# Finding the pressure that gives NbNO (I4_1md) a desired minimum direct gap

At which pressure does the minimum direct gap of NbNO (I4_1md) come to 3.45 eV, within 0.01 eV? We settle this by calculations with PBE0@PBE in GPAW. The geometries used here come from an earlier relaxation with PBE. Calculations are available only at the following settings: 0, 4, 8 and 16 GPa.

Starting at 16 GPa, the result is 3.38 eV. The opening run was placed at the edge of the range of settings. Its result fell short of the target, which leaves only the settings on one side to explore. Moving to 8 GPa gives 3.43 eV. Following a straight line through the previous two results leads to about 4.8 GPa, so the next run is at 4 GPa. It gives 3.45 eV. With 3.45 eV at 4 GPa, the target of 3.45 eV is met, and the search ends after three runs.